For AlGaO3 (R3m), the task is to tune the biaxial strain in the (0001) plane until the elastic constant C44 is 59.88 GPa, within 1.00 GPa. Each setting is calculated with PBE+D3(BJ) in Quantum ESPRESSO 7.5. The setup allows runs at -1, -0.5, 0, +0.5 and +1 % only, and nothing in between.

The search begins at 0 %, with a result of 47.45 GPa. This is too low. A single run says nothing about which way the value moves, so we tried +0.5 % as well and got 52.97 GPa.

A linear estimate from the two most recent runs gives about +1.13 %. The nearest available setting is +1 %, which yields 59.41 GPa. That meets the target of 59.88 GPa within the tolerance, which ends the search after three runs.

All runs mentioned above appear in the table below, in the same order in which they were made.

```
strain (%)  C44 (GPa)
0               47.45
0.5             52.97
1               59.41
```